Calculations at the PBEsol level with Quantum ESPRESSO were used to find the biaxial strain in the (0001) plane for which the Fermi velocity of GaAuTeSe (R3m) equals 4.06 ×10⁵ m/s to within 0.02 ×10⁵ m/s. Only the settings -0.5, 0, +0.5 and +1 % could be sampled in the calculations.

At +0.5 %, a value of 3.93 ×10⁵ m/s was obtained. A second run at 0 % was made to determine the direction, since the first value was too low. It yielded 4.07 ×10⁵ m/s. This is within the tolerance, and the search was therefore ended.